**Finding the biaxial strain in the (001) plane that gives VAg3O4 (C2/c) a target effective electron mass**

Calculations with r2SCAN in VASP are used to find out at which biaxial strain in the (001) plane the effective electron mass of VAg3O4 (C2/c) equals 1.54 mₑ, to within 0.01 mₑ. Runs are available only at the following settings: 0, +1, +2 and +3 %.

The starting point is 0 %, and the result there is 1.40 mₑ. Because the first run was made at an extreme setting and came out too low, every remaining choice lies on one side of it. The workflow therefore moves to +2 %, and this run returns 1.54 mₑ. The search is complete after two runs, because this value is within the tolerance.